SiGe (zinc blende): vary share of Si replaced by Sn until the Poisson's ratio is 0.2239 (tolerance 0.0005). Calculated with LDA using CP2K. Runs are available only at 0, 25, 50, 75 and 100 %.

Initial setting 100 %, result 0.2289. Result of the first run is above the target. That run already sat at the limit of the range, so the search can only move one way. 75 % gives 0.2249.

Continue further, to 25 %: 0.2170. Target lies between the results at 25 % and 75 %. Next run at 50 %: 0.2222. Result: no setting qualifies. Closest is 75 % with 0.2249. The target of 0.2239 lies between the values for 50 % and 75 %, two neighbouring settings, and interpolating linearly between them places it at about 66 %.